The aim is to find the share of Ta replaced by Nb giving TaN (WC type) a volume per atom of 11.05 Å³, accurate to 0.01 Å³. Each run is a PBE calculation in CP2K 2026.2. The runs are restricted to 0, 33.3, 66.7 and 100 %. No other settings can be used.

Starting at 66.7 %, the result is 10.97 Å³. That is too low, and a single run does not show which way to go, so a second run is made at 0 %. It gives 10.82 Å³. The result moved away from the target, so 100 %, in the opposite direction, is next. It yields 11.05 Å³. This meets the target of 11.05 Å³ within the tolerance, so no further runs are needed.